For ZrCu (CsCl type), the biaxial strain in the (111) plane is sought that gives an in-plane stress of 3.4 GPa to within 0.4 GPa. Each setting is evaluated with PET-OMat-S in UPET. Because the runs were restricted to -2, -1, +1 and +2 %, intermediate settings are not considered here.

For the first run, at +1 %, the value obtained is 1.7 GPa. Given that more stretching needs more tensile stress, and that the present value is too low, the setting +2 % follows. Its result is 3.4 GPa. At +2 %, the result of 3.4 GPa lies within the tolerance, so the search is complete after two runs.